At which biaxial strain in the plane normal to [111] does the pressure of Pt (fcc) reach 5.4 GPa, within 0.2 GPa? This question is answered by calculations with r2SCAN in the unnamed code. Each run must use one of the following settings: -2.39, -2.24, +0.45, +1.15, +1.32 and +4.86 %.

Starting at +1.32 %, the value comes out as -2.6 GPa.

It is known that stretching a crystal lowers the pressure in it. With the present value too low, the search therefore continues with -2.24 %, and the result is 5.4 GPa. With this value the target of 5.4 GPa is met within the tolerance, and the search is finished.